Problem: at which share of Te replaced by S does the volume per atom of SnPb4Te4Se (Imm2) reach 30.9 Å³, within 0.3 Å³? I answer this with PBE calculations in GPAW. For the calculations, I am limited to 0, 25, 50, 75 and 100 %.

At 75 % I obtain 29.0 Å³. The value is below the target. To learn which direction raises it, I run a second point at 100 % and get 27.2 Å³. I draw a straight line through the last two results. It meets the target near 49 %, so I run at 50 %, the closest setting, and get 30.7 Å³. With this I have met the target of 30.9 Å³ after three runs.